Which biaxial strain in the (0001) plane gives GaSe (P6_3/mmc) a band gap of 0.409 eV, within 0.030 eV? Each run is a PBE+D3(BJ) calculation in VASP. Calculations can be done at 0, +0.8, +1.6 and +2.4 % only.

The first run, at 0 %, gives 0.844 eV. First run at an extreme setting: the value is too high. All remaining settings lie on one side of it. Next is +0.8 %, with a result of 0.660 eV. On a straight line through the last two runs, the target falls at about +1.89 %. The run at +1.6 %, closest to that, gives 0.481 eV. The last step moved toward the target but fell short, so +2.4 % is next. It gives 0.311 eV. Neither +1.6 % nor +2.4 % gives a result within the tolerance, although the target of 0.409 eV lies between them and no setting lies between the two. The nearer result comes from +1.6 %: 0.481 eV. Interpolating linearly gives roughly +1.94 % for the setting that would hit the target.